Looking through crystals of space group P31m for a crystal of the right formation energy

The task is to pick, from 14 crystals of space group P31m, a crystal whose formation energy is -2.08 eV/atom, within 0.07 eV/atom. The formation energy is computed with r2SCAN+D3(BJ) in VASP, one candidate after another. For each candidate, the known mean atomic mass is given in the following table.

| candidate | mean atomic mass (u) |
|---|---|
| Pt6Te6Se5S | 131.3 |
| Ge2SnPb3P6 | 89.3 |
| Pt6Te6SeS5 | 120.9 |
| SiGeBi2Te6 | 128.4 |
| PtBi2 | 204.3 |
| Al3Ga3Sb2As3P | 65.8 |
| Sn3Se5S | 87.0 |
| GeSn2Pb3P6 | 93.1 |
| PtPb2 | 203.2 |
| Mg6Te5Se | 71.9 |
| Mg6TeSe5 | 55.7 |
| Hf3Se5S | 106.9 |
| Mg3ICl5 | 41.9 |
| Ga5InSe9 | 78.3 |

Earlier results for crystals of space group P31m suggest that a higher mean atomic mass usually goes with a higher formation energy, and we use that to guide the choice.

The first candidate is Hf3Se5S, with a formation energy of -1.62 eV/atom.

That is too high, so the next candidate should have a lower mean atomic mass: Mg6Te5Se, with 71.9 u. It gives -1.10 eV/atom.

The result for Mg6Te5Se moved away from the target, against the rule of thumb, so the mean atomic mass is not the only thing that matters here. Since the result is too high, I moved to a crystal with a lower mean atomic mass, namely Mg3ICl5 (41.9 u), which gives -2.06 eV/atom.

That is within tolerance, so this crystal is the answer to the search.